Aim: find which of 12 crystals of space group I4/mmm reaches a density of states near the Fermi level of 0.52 states/eV per atom, give or take 0.03 states/eV per atom. Method LDA, program CP2K 2026.2, one crystal at a time. I did not relax the structures with the method used for these numbers. They were relaxed with PBEsol first. The mean atomic mass is already known for every candidate:

```
candidate  mean atomic mass (u)
ZrFe2Ge2                  69.63
CaMn2Ge2                  59.04
YNi2P2                    53.65
YSc2N3                    36.81
CaCo2As2                  61.56
Co2NiSi6                  38.34
NaFe2Sb2                  75.64
ZrFe2Si2                  51.82
Mg2ScPO2                  26.09
TiGa3                     64.26
Mg2InPO2                  37.73
ZrFe2Sn2                  88.07
```

For crystals of space group I4/mmm, earlier results suggest that the density of states near the Fermi level is mostly higher where the mean atomic mass is higher. I pick candidates on that basis. The first crystal I calculate is Mg2ScPO2, with a density of states near the Fermi level of 0.02 states/eV per atom. Too low, so next a crystal with a higher mean atomic mass: YNi2P2, at 53.65 u. It gives 0.30 states/eV per atom. Drawing a straight line through the last two points, I expect the target near a mean atomic mass of 75.30 u. I take NaFe2Sb2 (75.64 u) and get 0.51 states/eV per atom. This is the crystal I was looking for, and the search ends after three runs.